Calculations with PBE in Quantum ESPRESSO were used to find the biaxial strain in its plane at which SnSe (single layer) has an effective electron mass of 0.112 mₑ, within 0.004 mₑ. Only the settings -2, -1, +1 and +2 % can be computed.

The first run, at +1 %, gave 0.157 mₑ. The value was too high, but one run cannot show the direction. We therefore ran a second calculation at +2 % and obtained 0.180 mₑ. A straight line through the last two runs reaches the target at about −1.0 %. The nearest available setting is −1 %, which gave 0.113 mₑ. This meets the tolerance. In total, the search required three runs.

The table that follows reports each run in the order of calculation.

<table>
<tr><th>strain (%)</th><th>electron mass (mₑ)</th></tr>
<tr><td>1</td><td>0.157</td></tr>
<tr><td>2</td><td>0.180</td></tr>
<tr><td>−1</td><td>0.113</td></tr>
</table>